For SrHfBi2Sb4 (P4/mmm), we searched for the pressure that brings the mean nearest-neighbour distance to 3.240 Å, allowing a deviation of 0.003 Å, using PBE as implemented in CP2K 2026.2. Runs are available at 0, 1, 2, 3 and 4 GPa and at no other settings.

Beginning at 0 GPa, we find 3.284 Å.

The value so far is too high. Since pressure usually brings the atoms closer together, the next run moved to 1 GPa, which gave 3.267 Å.

A straight line through the last two runs reaches the target at about 2.6 GPa. The nearest available setting is 3 GPa, which gives 3.238 Å.

This is close enough to 3.240 Å to satisfy the tolerance, and the search stops at this point.